Search over biaxial strain in the (100) plane for a target mean nearest-neighbour distance of TaNbSb2 (Imm2)

Runs with PBEsol in GPAW 26.7.0 were carried out on TaNbSb2 (Imm2) to find the biaxial strain in the (100) plane that gives a mean nearest-neighbour distance of 2.7594 Å, within 0.0010 Å. The choice of setting is confined to -1.6, -0.8, 0, +0.8 and +1.6 %, as runs cannot be performed anywhere else.

A first run was made at 0 %, giving 2.7684 Å. It is known that stretching a crystal usually moves its atoms apart. As the current value is too high, -0.8 % is chosen for the next run, and a value of 2.7637 Å is obtained. A straight line through the last two runs reaches the target at about -1.53 %. The nearest available setting, -1.6 %, was run next and gave 2.7589 Å. As the target is reached within the tolerance, the search is stopped. Three runs were made in all.

All runs described above are listed below in the order in which they were carried out.

```
strain (%)  mean nearest-neighbour distance (Å)
0                                        2.7684
-0.8                                     2.7637
-1.6                                     2.7589
```